# Adjusting strain along [010] under uniaxial stress to reach a target uniaxial stress in Nb2Mo2CN3 (P2/m)

This section finds the strain along [010] under uniaxial stress at which the uniaxial stress of Nb2Mo2CN3 (P2/m) comes to 10.837 GPa, within 1.000 GPa, using calculations with PBEsol in SIESTA 5.4.2. Calculations are available only at -2, -1, +1 and +2 %.

At −2 %, the first calculation gives −11.212 GPa. The value found up to this point is too low. More stretching needs more tensile stress, so the search moves to −1 %, where the result is −5.330 GPa. A straight line through the last two runs reaches the target at about +1.7 %. The nearest available setting is +2 %, which gives 10.301 GPa. Since the value is now within the tolerance, no further runs are needed. The search took three runs in all.